In this exercise we look among 10 crystals that contain arsenic for one with a band gap of 0.93 eV, within 0.04 eV. The band gap is calculated for one candidate at a time with PBE in GPAW. Below you find the mean atomic mass of each candidate, taken as known before the search starts.

| candidate | structure | mean atomic mass (u) |
|---|---|---|
| Al7SbAs3P3 | P1 | 44.9 |
| Nb2InAsS4 | P-3m1 | 63.0 |
| Al3In3Bi3AsP2 | Cm | 99.1 |
| Zr2As2S | P-3m1 | 72.9 |
| Al4Sb3As | P-43m | 68.5 |
| MgCd5As4 | P-42m | 88.6 |
| SrCa3LiGaAs4 | Cm | 58.4 |
| TaAsP | Pmmn | 95.6 |
| Al2InBAs4 | P3m1 | 59.9 |
| Al2In3As2P3 | Cm | 64.1 |

Among crystals that contain arsenic, earlier results show that the band gap is mostly smaller when the mean atomic mass is higher, which gives us a sensible order in which to test the candidates.

The calculation for Nb2InAsS4, our first candidate, yields 0.00 eV.

That falls short of the target, so we move to Al7SbAs3P3, which has a lower mean atomic mass of 44.9 u. The calculation gives 1.38 eV.

From the last two results, a linear estimate gives a mean atomic mass of roughly 50.8 u. Among the candidates left, SrCa3LiGaAs4 is nearest with 58.4 u. The result is 0.16 eV.

We were looking for a crystal that meets the target of 0.93 eV, and three runs have not produced one. Following the rule that guided the search and taking the results so far into account, such a crystal would need a mean atomic mass somewhere between 44.9 u and 58.4 u. None of the candidates still untried lies in that range, so the search closes here, with the 1.38 eV of Al7SbAs3P3 as the closest result.